## Adjusting strain along [100] under uniaxial stress to reach a set minimum direct gap for SrTiO3 (I4/mcm)

For SrTiO3 (I4/mcm), the strain along [100] under uniaxial stress that gives a minimum direct gap of 1.920 eV, within 0.006 eV, is sought here with PBEsol in the unnamed code. The accessible settings are limited to -1, 0, +1 and +2 %, and no intermediate values can be run.

The search starts at +2 %, which gives 1.867 eV. With the first run at the end of the available range and its result too low, all remaining candidates lie on one side. 0 % is tried next and gives 1.977 eV. Drawing a straight line through the last two results points to about +1.0 %. At +1 %, the nearest setting available, the result is 1.921 eV. The target of 1.920 eV is met at +1 %, with 1.921 eV, after three runs.

Below, each run described above appears in the sequence in which it was performed.

| strain (%) | minimum direct gap (eV) |
|---|---|
| 2 | 1.867 |
| 0 | 1.977 |
| 1 | 1.921 |